### Searching among crystals that contain strontium for a set value of effective electron mass

We look for a crystal among 9 crystals that contain strontium whose effective electron mass is 0.618 mₑ, to within 0.009 mₑ. Each candidate is calculated in turn, using r2SCAN in Quantum ESPRESSO. Before these calculations, all structures had been relaxed with PBE.

Earlier calculations give the band gap for every candidate. The following table lists them.

\begin{tabular}{lrr}
\hline
candidate & structure & band gap (eV) \\
\hline
SrYTaZnO6 & F-43m & 3.11 \\
SrLi2MgP2O8 & P-3 & 6.33 \\
RbSrLaWO6 & F-43m & 2.62 \\
SrTiO3 & cubic perovskite & 2.33 \\
SrHfO3 & P4mm & 4.00 \\
Sr2H3I & P-3m1 & 2.63 \\
KSrBr3 & P4/mbm & 4.51 \\
BaSrZr2O6 & P4/mmm & 3.80 \\
SrHCl & P4/nmm & 4.54 \\
\hline
\end{tabular}

Earlier results indicate a rule for crystals that contain strontium. Those with a larger band gap mostly show a smaller effective electron mass. The search relies on this rule. The first candidate is Sr2H3I. Its effective electron mass comes out as 0.571 mₑ. Too low, so we move to a smaller band gap. The candidate is SrTiO3, at 2.33 eV. The calculation yields 0.616 mₑ. This matches the target of 0.618 mₑ within the tolerance. It is the crystal that was sought.